Here is the search for a band gap of 1.7 eV, within 0.1 eV, among 10 crystals of four elements. Each candidate was calculated in turn with r2SCAN in VASP. All structures had been relaxed beforehand with PBE.

The mean atomic mass was already known for every candidate, as listed below.

```
candidate     structure  mean atomic mass (u)
Cs2Sn2Br3Cl3       Pmmm                 84.93
Ta2WMoSi8          Cmm2                 72.20
Ge2Sn2Te3Se          Cm                105.56
AlGa2BiP4            Pm                 62.41
NaCNO               R3m                 16.25
Fe2CoNi3Pd2        Pmm2                 69.94
Na2LaLuS4          C2/m                 61.01
AlGa2As2N         I-4m2                 55.05
GeSnSb2Te5           Cm                119.21
Y2Sc3AlN6          P3m1                 35.31
```

The guide here was a trend from earlier results for crystals of four elements, in which a higher mean atomic mass mostly comes with a smaller band gap.

First up was AlGa2BiP4, with a result of 0.0 eV. Since the result was too low, I moved to a crystal with a lower mean atomic mass, NaCNO (16.25 u), and got 4.9 eV. The last two results, joined by a straight line, point to a mean atomic mass of about 46.40 u. Among those left, AlGa2As2N is closest with 55.05 u. Its result was 0.2 eV. Drawing a straight line through the last two points suggests a mean atomic mass of roughly 42.67 u. The closest remaining candidate is Y2Sc3AlN6, at 35.31 u, which gave 1.8 eV. Since this is within the tolerance, this crystal is the answer, found after four runs.